## Tuning the lattice parameter c of BaAl4 (I4/mmm) through the pressure

Using PBEsol in GPAW 26.7.0, we search for the pressure at which the lattice parameter c of BaAl4 (I4/mmm) equals 11.206 Å to within 0.009 Å. We should keep in mind that runs are possible only at 0, 1, 2 and 4 GPa.

Starting at 1 GPa, we obtain 11.233 Å.

We know that pressure usually shortens the lattice parameters. With the current value too high, this points us toward 2 GPa, and the run there gives 11.190 Å. Between the neighbouring settings 1 GPa and 2 GPa the result passes through the target of 11.206 Å, but neither of them lands within the tolerance. The best we can offer is 2 GPa, at 11.190 Å. A straight line through the two results suggests that the target corresponds to roughly 1.6 GPa.